# Tuning the strain normal to the plane of LiNbO3 (R-3) by biaxial strain in the (0001) plane

Goal: a strain normal to the plane of -0.600 % for LiNbO3 (R-3), within 0.080 %, set by biaxial strain in the (0001) plane. All runs are PBEsol calculations in the unnamed code. Permitted settings for the runs are -2.4, -1.2, +1.2 and +2.4 %. Intermediate values are not available.

Run 1 is at -1.2 %: 0.424 %. The current value is too high, and a crystal that is stretched in a plane usually gets thinner across it. The search therefore moves to +1.2 %. The result there is -0.351 %.

The last two runs, joined by a straight line, meet the target at roughly +2.0 %. The next run is at +2.4 %: -0.641 %. The result lies within the tolerance, and no further runs are needed.